What biaxial strain in the (001) plane gives BaSrZrSnO6 (F-43m) a strain normal to the plane of 1.196 %, within 0.100 %? LDA calculations in VASP provide the answer. The choice is limited to -2, -1, +1 and +2 %, since runs are possible only there.

At -1 %, the first run gives 0.574 %. -2 % comes next and gives 1.185 %. It was chosen because the value so far is too low and a crystal that is stretched in a plane usually gets thinner across it. That is close enough to 1.196 %. The search needed two runs in all.